### Finding the strain along [0001] under uniaxial stress that gives Ti2SnC (P6_3/mmc) its wanted basal-plane phonon-limited resistivity at 300 K

For Ti2SnC (P6_3/mmc), we search for the strain along [0001] under uniaxial stress that yields a basal-plane phonon-limited resistivity at 300 K of 10.93 μΩ cm within 0.07 μΩ cm, running PBEsol calculations in the unnamed code. Runs are available at -2, -1, 0, +1 and +2 % and at no other settings.

At +2 %, the first calculation yields 11.94 μΩ cm. With the first run at the edge of the range and its value too high, every remaining candidate lies on one side. The search turns to +1 % and obtains 11.35 μΩ cm. A straight line through the last two runs reaches the target at about +0.3 %. The nearest available setting is 0 %, and it gives 10.94 μΩ cm. This meets the target of 10.93 μΩ cm within the tolerance, so no further runs are needed.